The task is to pick out, from 14 crystals of space group P6_3/mmc that contain nitrogen, a crystal whose mean nearest-neighbour distance is 2.166 Å within 0.030 Å. Each candidate is calculated in turn with r2SCAN, using GPAW 26.7.0. Below, each candidate is listed with its mean atomic mass, which was known beforehand.

```
candidate  mean atomic mass (u)
AlN                        20.5
Zr2InN                     77.8
ZnReN2                     69.9
Ti2InN                     56.1
LuTaN2                     96.0
MgWN2                      59.0
Ti2AlN                     34.2
YN                         51.5
Mo2AlN                     58.2
MgMoN2                     37.1
MgCrN2                     26.1
SnCN2                      39.7
CaCN2                      20.0
TiMoN2                     43.0
```

The choice was guided by earlier results for crystals of space group P6_3/mmc that contain nitrogen, where those with a higher mean atomic mass mostly had a larger mean nearest-neighbour distance.

The first candidate was MgWN2, with a mean nearest-neighbour distance of 2.129 Å. That is too low, so the next candidate has a higher mean atomic mass: ZnReN2, with 69.9 u. It gave 2.162 Å. Since that is close enough to 2.166 Å, this crystal is the one the search was meant to find, and the search ends after two runs.